# Screening of crystals of space group P-3m1 by volume per atom

Which of 14 crystals of space group P-3m1 has a volume per atom of 25.24 Å³, within 0.90 Å³? The volume per atom is calculated with rev-vdW-DF2 in CP2K, one candidate at a time. The mean atomic mass, already known, is listed for each candidate:

| candidate | mean atomic mass (u) |
|---|---|
| ZrPtSe2S2 | 84.7 |
| Ge2As2Te5 | 103.7 |
| Na2PtF6 | 39.4 |
| SbTe | 124.7 |
| Zr3C2 | 59.5 |
| MgPb2SeS2 | 97.0 |
| Zr2TiC3 | 44.4 |
| Cs2PtF6 | 63.9 |
| K2PtF6 | 43.0 |
| Rb2PtF6 | 53.3 |
| Zr2HfC3 | 66.2 |
| BiTe | 168.3 |
| Ti3Nb3Al2C4 | 43.7 |
| ZrNb2C3 | 52.2 |

The selection was guided by earlier results for crystals of space group P-3m1, according to which those with a higher mean atomic mass mostly have a larger volume per atom. Ge2As2Te5 is calculated first: 28.41 Å³. Above target, hence a candidate with a lower mean atomic mass: ZrPtSe2S2 (mean atomic mass 84.7 u) gives 21.79 Å³. Linear estimate: mean atomic mass about 94.6 u. The closest remaining candidate is MgPb2SeS2, at 97.0 u. Result: 25.01 Å³. This result meets the target of 25.24 Å³, so the crystal sought has been found, after three runs.